## Locating a wanted mean nearest-neighbour distance among crystals of space group Cccm

Among 12 crystals of space group Cccm, the aim is to find a crystal with a mean nearest-neighbour distance of 2.072 Å, within 0.020 Å. The calculations use PBEsol in VASP and treat one candidate at a time.

For every candidate, the mean atomic mass is known in advance. The values are as follows.

| candidate | mean atomic mass (u) |
|---|---|
| Sc2GeTe4 | 96.1 |
| Al4AuPt | 83.3 |
| Al4AgAu | 68.8 |
| BeS2 | 24.4 |
| Al4AuPd | 68.6 |
| HfCoNiSi2 | 70.5 |
| Al4NiAu | 60.6 |
| HfNiIrSi2 | 97.1 |
| LiAl4Au | 52.0 |
| YSc2AlN4 | 32.7 |
| CuS | 47.8 |
| HfNiRuSi2 | 78.9 |

In earlier results for crystals of space group Cccm, a larger mean nearest-neighbour distance is mostly found together with a higher mean atomic mass. This helps in picking the next candidate.

For the first candidate, HfNiRuSi2, the calculated mean nearest-neighbour distance is 2.393 Å.

The result lies above the target. The next candidate therefore has a lower mean atomic mass: CuS, at 47.8 u, which gives 2.268 Å.

The result is too high. Turning to a lower mean atomic mass, the next candidate is BeS2 (24.4 u), which gives 2.081 Å.

This matches the target of 2.072 Å, so the search stops with this crystal.